This section traces a search for the share of Ti replaced by Hf at which the lattice parameter a of Ti (P6/mmm) equals 4.547 Å, within 0.004 Å, based on SevenNet-0 calculations performed in SevenNet 0.13.0. Calculations are available only at the following settings: 0, 2.78, 5.56 and 11.11 %.

Starting at 11.11 %, the result is 4.639 Å.

With the extreme setting already giving too high a value, the search can only proceed in one direction. The next run therefore uses 5.56 %, and the value it gives is 4.596 Å.

That moved toward the target without reaching it. Continuing in the same direction to 0 % gives 4.549 Å.

That result is close enough to the target, so no further runs are needed. In total the search took three runs.